The task is to find which of 12 crystals that contain carbon has an effective electron mass of 0.351 mₑ, within 0.030 mₑ. We calculate the effective electron mass for one candidate at a time with r2SCAN in VASP. We start from the band gap of each candidate, which earlier calculations provide. The table shows the values.

```json
[
  {"candidate": "HfSi2C3", "structure": "P3m1", "band gap (eV)": 0.849},
  {"candidate": "Si4GeC", "structure": "C222_1", "band gap (eV)": 0.595},
  {"candidate": "Ti2CN4", "structure": "P-3m1", "band gap (eV)": 1.134},
  {"candidate": "Si14GeC", "structure": "P-4m2", "band gap (eV)": 0.301},
  {"candidate": "CaZnC2O6", "structure": "R-3", "band gap (eV)": 4.725},
  {"candidate": "Ba2Na2CS", "structure": "P-6m2", "band gap (eV)": 0.540},
  {"candidate": "CO2", "structure": "C2/c", "band gap (eV)": 7.693},
  {"candidate": "Si3CO8", "structure": "P1", "band gap (eV)": 6.616},
  {"candidate": "Al2InSi3C3N3", "structure": "P31m", "band gap (eV)": 3.370},
  {"candidate": "NbInCS", "structure": "R3m", "band gap (eV)": 0.766},
  {"candidate": "SnCN2", "structure": "R-3m", "band gap (eV)": 0.545},
  {"candidate": "Si4SnC5", "structure": "R3m", "band gap (eV)": 1.157}
]
```

The choice is guided by what earlier results show for crystals that contain carbon: where the band gap is larger, the effective electron mass is mostly larger as well. We start with CO2, which gives 0.971 mₑ. We are above the target. The next crystal, Al2InSi3C3N3, has a smaller band gap (3.370 eV) and gives 0.370 mₑ. This is the one we were looking for, found after two runs.